### Selecting from crystals of space group R32 that contain oxygen by band gap

This search goes through 10 crystals of space group R32 that contain oxygen to find a band gap of 3.04 eV, within 0.10 eV. One candidate is calculated at a time, using PBE in GPAW 26.7.0. Earlier calculations give the formation energy for each candidate, as listed below.

```
candidate  formation energy (eV/atom)
SrY2SnO6                      −2.6481
TiCrO3                        −2.3929
LaYAl2O6                      −3.2431
Sc2TiBiO6                     −2.5717
ScIn3O6                       −2.0193
ScCrO3                        −2.6954
SrSc2ZrO6                     −3.2212
CeIn2PbO6                     −1.8312
SrSc2PbO6                     −2.5236
CaHfRu2O6                     −1.8270
```

In crystals of space group R32 that contain oxygen, as earlier results show, the band gap mostly falls as the formation energy rises: a higher formation energy goes with a smaller band gap. This guides the search. The search starts with SrY2SnO6, which gives 1.40 eV. The value lies below the target, so the next candidate needs a lower formation energy. SrSc2ZrO6, with −3.2212 eV/atom, gives 3.11 eV. That settles it: this is the crystal that was looked for.